We want the strain along [001] under uniaxial stress at which the density of Zr2HfTiO8 (P-42m) reaches 6.76 g/cm³, within 0.01 g/cm³. PET-MAD-S 1.6 calculations in UPET answer this. Only a fixed set of settings is available: -1.5, 0, +1.5 and +3 %.

We begin with 0 %. This gives 6.85 g/cm³. Physics points the way here: stretching a crystal usually lowers its density. With the value too high, we pick +1.5 %. The result is 6.81 g/cm³. A straight line through the last two runs reaches the target at about +3.4 %. The nearest available setting is +3 %. It gives 6.76 g/cm³. This is close enough. We end the search here.

The table below gives the runs in the sequence they were made.

\begin{tabular}{lr}
\hline
strain (\%) & density (g/cm³) \\
\hline
0 & 6.85 \\
1.5 & 6.81 \\
3 & 6.76 \\
\hline
\end{tabular}